Target: a volume per atom of 29.44 Å³ ± 0.05 Å³ for Ge2Sb2Te5 (Cm). Runs with PBEsol in VASP 6.6.1 vary the strain along [001] under uniaxial stress until the target is met. Runs are possible only at -2.4, -1.2, 0, +1.2 and +2.4 %.

We start at 0 % and get 29.91 Å³. Because stretching a crystal usually gives it more volume, a value that is too high calls for a step toward -2.4 %. That run yields 29.43 Å³. With this result inside the tolerance, the search ends. It takes two runs in all.